The biaxial strain in the (0001) plane that gives ZrHf2C2N (P3m1) a chosen mean nearest-neighbour distance

For ZrHf2C2N (P3m1), the mean nearest-neighbour distance depends on biaxial strain in the (0001) plane. The aim is a value of 2.309 Å, within 0.002 Å. The calculations are done with PET-OMat-S in UPET 0.3.1. The settings at which a calculation may be performed are restricted to -1.2, 0, +1.2 and +2.4 %.

At 0 %, the first run yields 2.296 Å. So far the result was too low. It is known that stretching a crystal usually moves its atoms apart. That pointed to +2.4 % as the next setting. The run gave 2.323 Å.

A straight line through the last two runs reaches the target at about +1.2 %. The nearest available setting is +1.2 %. It gives 2.310 Å. This is within the tolerance. The search ends here.